### Selecting a crystal from cadmium-doped crystals that contain gold by its change in volume per atom

This part of the report searches 14 cadmium-doped crystals that contain gold for one with a change in volume per atom of 0.41 %, within 0.10 %, and the change in volume per atom of each candidate is calculated in turn with PET-OMat-S in UPET. The distance to the site's neighbours of each candidate is already known from earlier calculations and is listed in the table below.

| candidate | crystal structure | defect | mean distance to neighbours (Å) |
|---|---|---|---|
| InCu4Au3Sn4 | P4mm | Cd-doped, cell of 24 atoms | 2.93 |
| V3Au | Pm-3n | Cd-doped, cell of 32 atoms | 2.76 |
| Au2P3 | C2/m | Cd-doped, cell of 30 atoms | 2.51 |
| K3Au3Sb2 | R-3m | Cd-doped, cell of 32 atoms | 2.80 |
| LuAl7Au3 | R-3c | Cd-doped, cell of 44 atoms | 2.70 |
| Li2AuP | P6_3/mmc | Cd-doped, cell of 32 atoms | 2.89 |
| AuPS4 | I-4 | Cd-doped, cell of 24 atoms | 2.58 |
| Cu3Au | Cu3Au type | Cd-doped, cell of 32 atoms | 2.69 |
| Zr2Au | I4/mmm | Cd-doped, cell of 27 atoms | 3.10 |
| InAu2Bi | P-6m2 | Cd-doped, cell of 32 atoms | 2.96 |
| Cu3AuSn4 | C2/m | Cd-doped, cell of 32 atoms | 2.90 |
| Rb3AuO2 | R-3c | Cd-doped, cell of 24 atoms | 2.03 |
| Au | hcp | Cd-doped, cell of 36 atoms | 2.95 |
| Ti3Au | Pm-3n | Cd-doped, cell of 64 atoms | 2.90 |

The choice of candidates was guided by earlier results for cadmium-doped crystals that contain gold, which show that those with a larger distance to the site's neighbours mostly have a smaller change in volume per atom.

Starting with Cd-doped V3Au, the change in volume per atom comes out as 0.58 %.

The result is too high, which points to a larger distance to the site's neighbours. The next candidate is therefore Cd-doped K3Au3Sb2, with a distance to the site's neighbours of 2.80 Å, and it gives 0.80 %.

This does not fit the rule of thumb, since the result for Cd-doped K3Au3Sb2 is further from the target, which means that more than the distance to the site's neighbours is involved, and the search continues. Because the last result is too high, Cd-doped Cu3AuSn4 was taken next, as its distance to the site's neighbours of 2.90 Å is larger, and the calculation gives 0.79 %.

Since the result is too high, I chose a crystal with a larger distance to the site's neighbours next, namely Cd-doped InAu2Bi (2.96 Å), and it gives −0.26 %.

Since the result is too low, I chose a crystal with a smaller distance to the site's neighbours next, namely Cd-doped InCu4Au3Sn4 (2.93 Å), and it gives 1.11 %.

Because the last result is too high, Cd-doped Au was taken next, as its distance to the site's neighbours of 2.95 Å is larger, and the calculation gives 0.37 %.

This meets the target of 0.41 % within the tolerance, so the search ends with this crystal after six runs.